**Finding the biaxial strain in the (001) plane that sets the band gap of BaHf2PbO6 (P4/mmm)**

At which biaxial strain in the (001) plane does the band gap of BaHf2PbO6 (P4/mmm) reach 3.468 eV, within 0.005 eV? We answer this with LDA calculations in VASP. We can only run the calculations at -3, -2, -1 and 0 %.

We start at 0 %. The result is 3.483 eV. The first run used an end setting and gave a value that was too high. Only settings on one side remain. The next is -2 %, which gives 3.426 eV. At -2 % and 0 % the value is on opposite sides of the target. A run at -1 % gives 3.459 eV. Neighbouring settings -1 % and 0 % bracket the target of 3.468 eV. Neither result is close enough. The nearer one is -1 %, with 3.459 eV. A straight line between them meets the target at about -0.6 %.